To find the biaxial strain in the (001) plane at which the volume per atom of SiGe7 (Pmm2) comes to 23.21 Å³ (within 0.03 Å³), I did a series of MACE-MPA-0 calculations with MACE. Keep in mind that the calculations can only be done at -0.5, 0, +0.5 and +1 %.

At 0 %, the first result was 23.12 Å³.

With the current value too low, and given that stretching a crystal usually gives it more volume, the sensible next step was +0.5 %. It produced 23.28 Å³.

Neither of the adjacent settings 0 % and +0.5 % gets within the tolerance, although 23.21 Å³ lies between what they give. The best of them is +0.5 %, with 23.28 Å³. By linear interpolation the target would be reached at about +0.28 %, which is not one of the available settings.